## Which pressure gives LiTa2HO6 (R3) the volume per atom we want?

We want to know at which pressure the volume per atom of LiTa2HO6 (R3) comes to 8.796 Å³, allowing 0.040 Å³ either way. r2SCAN calculations in the unnamed plane-wave code will tell us. In this exercise, calculations are limited to 0, 5, 10 and 20 GPa.

Our first run is at 0 GPa. The result is 9.616 Å³.

We move to 5 GPa, since the value so far is too high and pressure lowers the volume per atom. This run gives 9.369 Å³.

Fitting a straight line through the last two runs gives about 16.6 GPa for the target. The next run is therefore at 20 GPa, the nearest available setting, and gives 8.785 Å³.

This lies within the tolerance of the target, so no further runs are needed.

The table below lists all the runs described above, in the order in which they were made.

```
pressure (GPa)  volume per atom (Å³)
0                              9.616
5                              9.369
20                             8.785
```